Task: find the share of Ba replaced by Ca at which the density of BaTiO3 (cubic perovskite) reaches 5.400 g/cm³, within 0.100 g/cm³. Each trial is a SevenNet-0 calculation in SevenNet. The settings that can be run are 0, 25, 50, 75 and 100 %, and nothing in between.

The search begins at 50 %, which gives 4.926 g/cm³. This is too low, and a single run does not show which way to go, so a second run is made at 0 %. It gives 5.893 g/cm³.

From a linear estimate based on the last two runs, the target lies near 25 %. The closest setting we can use is 25 %, giving 5.422 g/cm³. The target of 5.400 g/cm³ is now met within the tolerance, and the search is complete.